## Search for the thickness of a film with (100) faces at which MgGeN2 (Pna2_1) reaches a target surface energy

At which thickness of a film with (100) faces does the surface energy of MgGeN2 (Pna2_1) reach 1.518 J/m², within 0.006 J/m²? Calculations with PBE in GPAW answer this. Calculations can be run at 5.6, 8.3, 11.1 and 13.9 Å only.

The first run, at 11.1 Å, gives 1.627 J/m². Too high, with no direction known from one run. A second run at 13.9 Å yields 1.630 J/m².

The result moved away from the target, so 8.3 Å, on the other side, is next: 1.610 J/m². The change was in the right direction but insufficient, so 5.6 Å is next: 1.515 J/m². The result is within the tolerance, and the search stops.